# The transverse speed of sound of crystals that contain scandium: finding a match to a target

One at a time, 12 crystals that contain scandium are calculated with MACE-MPA-0 in MACE 0.3.16 until one has a transverse speed of sound of 2.76 km/s, within 0.09 km/s.

The mean atomic mass of each candidate is already known:

```
candidate	structure	mean atomic mass (u)
ScAl3N4	Pm-3m	22.74
YSc2GaN4	R-3m	38.07
Y6ScInN8	P2/m	50.33
ScAlO3	P3m1	23.99
Sc2TiGeO7	Cm	29.31
Sc2AlGa3P6	P31m	42.66
YSc2Al2Sb5	R3m	84.16
LuYSc2O6	R3	44.98
YSc2Ga2N5	R-3m	38.83
RbScSiO4	P6_3	31.79
YSc2GaN4	P4/mmm	38.07
CsScPBr	R3m	72.19
```

The choice is guided by earlier results for crystals that contain scandium: where the mean atomic mass is higher, values of transverse speed of sound are mostly lower. The first result, for ScAlO3, is 3.89 km/s. This is above the target. A candidate with a higher mean atomic mass should help, and Sc2AlGa3P6 has one, at 42.66 u. Its result is 2.83 km/s. That meets the target of 2.76 km/s, and the search stops after two runs.